### Search over strain along [001] under uniaxial stress for a target minimum optical phonon frequency in SnS2 (Fd-3m)

We search for the strain along [001] under uniaxial stress at which the minimum optical phonon frequency of SnS2 (Fd-3m) reaches 57.7 cm⁻¹ within 0.1 cm⁻¹, using CHGNet 0.3.0 calculations in the chgnet package. The available settings are limited to -3.6, -2.4, -1.2 and 0 %.

A first run at 0 % gives a value of 65.0 cm⁻¹.

The result at the extreme setting exceeds the target, which leaves settings on a single side. Of these, -1.2 % is the next to run, and it returns 57.7 cm⁻¹.

This value is within the tolerance, which ends the search.